Screening crystals of space group P1 that contain sulfur for a target band gap

Using PBEsol in VASP, I calculate the band gap of 15 crystals of space group P1 that contain sulfur one at a time until one reaches 0.591 eV within 0.070 eV.

The mean nearest-neighbour distance of each candidate is known from earlier calculations and is listed below.

| candidate | mean nearest-neighbour distance (Å) |
|---|---|
| TiGe2S2O4 | 1.86 |
| La3Y3TaNbS14 | 2.53 |
| Zn6Te2Se3S | 2.46 |
| Cd4TeSeS2 | 2.57 |
| In2CdSeS3 | 2.50 |
| ZnCu2SnTe3S | 2.41 |
| GeSnSeS3 | 2.28 |
| Al3Ga5Te2Se2S4 | 2.36 |
| In4Cu4Te3SeS4 | 2.39 |
| MgZn5Hg2Te4S4 | 2.45 |
| AlCuS2 | 2.23 |
| Fe4Sb3AsS4 | 2.27 |
| Zn2CdHg2PbS6 | 2.44 |
| Si3SnSe4S4 | 2.21 |
| Li2Sb2Se3S | 2.69 |

The choice follows what earlier results show for crystals of space group P1 that contain sulfur, namely that the band gap tends to fall as the mean nearest-neighbour distance rises.

The first candidate is In4Cu4Te3SeS4, with a band gap of 0.000 eV.

Since this falls short, the next candidate should have a smaller mean nearest-neighbour distance. I choose AlCuS2, at 2.23 Å, and get 0.821 eV.

A straight line through the last two results puts the target at a mean nearest-neighbour distance of about 2.27 Å. Of the candidates left, Fe4Sb3AsS4 comes nearest, with 2.27 Å, and it gives 0.514 eV.

I did not find a suitable crystal. Based on the results and the guiding rule, the target of 0.591 eV calls for a mean nearest-neighbour distance between 2.23 Å and 2.27 Å, and the candidates not yet computed all lie outside that range. Over three runs, the closest result was for Fe4Sb3AsS4, with 0.514 eV.